This page records a search among 10 crystals of two elements for a volume per atom of 47.68 Å³ (tolerance 1.00 Å³). Calculations were done one by one with PBE in VASP 6.6.1.

Known mean atomic mass of the candidates:

```
candidate    structure  mean atomic mass (u)
TaBr5             I4/m                    97
Li2H               P-1                     5
NaRh                P1                    63
Ta4Al             Fmmm                   150
BaTl         rock salt                   171
FeIr2         fluorite                   147
TaAl       zinc blende                   104
Pr4Hg             R-3m                   153
Be2H3           P4/mmm                     4
Na2Sc           I4/mcm                    30
```

I chose the next candidate using a trend from earlier results for crystals of two elements: where the mean atomic mass is higher, the volume per atom is mostly larger as well.

First candidate: NaRh, with 16.79 Å³.

Too low. I moved to BaTl, whose mean atomic mass is higher at 171 u, and got 47.76 Å³.

That is close enough to 47.68 Å³, so the search ends with this crystal.